Target: a band gap of 1.52 eV (within 0.10 eV) among 16 crystals that contain gallium. Candidates are calculated one at a time with r2SCAN using VASP. All crystal structures are those relaxed with PBEsol before the present runs. Known values of mean atomic mass for all candidates:

```
candidate	mean atomic mass (u)
ScGa3O6 (R3)	35.0
GaAgSe2 (Cm)	83.9
AlGaCo2 (P4/mmm)	53.6
YGaFe3Bi (P-6m2)	89.2
YSc3Ga3N7 (R3m)	37.9
GaAgTeSe (P4mm)	96.0
GaIn2P3 (Imm2)	65.4
Al2GaAs3 (P3m1)	58.1
Ga4GeO8 (C2/m)	36.9
AlGa2In3N6 (Cm)	49.6
Zr2GaTlO6 (Amm2)	55.3
Al4GaSb5 (Imm2)	78.6
Zn2GaInO5 (P6_3/mmc)	43.9
VGaSe4 (Cmmm)	72.8
AlGa4P5 (I-4m2)	46.1
GaInCu2O4 (P-3m1)	47.0
```

Among crystals that contain gallium, a higher mean atomic mass has mostly gone with a smaller band gap in earlier results. The choice of the next candidate relies on this, within crystals that contain gallium only.

Starting with Ga4GeO8, the calculated band gap is 2.95 eV.

Too high: the search moves to a higher mean atomic mass, choosing Al2GaAs3 (58.1 u). The result is 1.58 eV.

With this result the crystal meets the target of 1.52 eV, after two runs in all.